### The pressure required for a chosen density in Sr2ZrTiO6 (I4/m)

Find the pressure for which the density of Sr2ZrTiO6 (I4/m) is 5.52 g/cm³, to within 0.01 g/cm³. The density comes from PBEsol calculations in VASP 6.6.1. The available settings are 0, 1.5, 3 and 6 GPa. There are no runs at any other setting.

The first calculation, at 0 GPa, yields 5.34 g/cm³. We know that pressure raises the density. With the current value too low, that points to 3 GPa, and the run there gives 5.43 g/cm³. A straight line through the last two runs reaches the target at about 6.0 GPa. The nearest available setting is 6 GPa, which gives 5.52 g/cm³. That is within the tolerance, so the search stops here.

For reference, the runs just described, in the order they were carried out:

| pressure (GPa) | density (g/cm³) |
|---|---|
| 0 | 5.34 |
| 3 | 5.43 |
| 6 | 5.52 |